What biaxial strain in the (001) plane gives MgSiO3 (C2/m) the minimum direct gap we want?

At which biaxial strain in the (001) plane does the minimum direct gap of MgSiO3 (C2/m) reach 4.759 eV, give or take 0.020 eV? Calculations with PBEsol in VASP can answer that. The possible settings are -1, 0, +1 and +2 %. Runs at other values are not an option.

We start at 0 % and get 4.602 eV.

The value is below the target, and it is not yet clear which way the setting should change. At −1 % the result is 4.755 eV. This is close enough to the target of 4.759 eV, and the search stops.